What we set out to find was the strain along [110] under uniaxial stress that brought the transverse strain of Mg2SeS (P-4m2) to 0.43 % within 0.04 %, using WC calculations in GPAW. Only the settings -1, -0.5, +0.5 and +1 % are admissible for the calculations.

Our first try was at +1 %, which came out at -0.42 %. Since a crystal that is stretched in one direction usually shrinks across it, and our value was too low, we went to +0.5 % next. It came out at -0.21 %. Going by a straight line through the two latest results, the target sat at roughly -1.02 %. The closest setting on offer was -1 %, which came out at 0.42 %. That landed within the tolerance, which ended the search.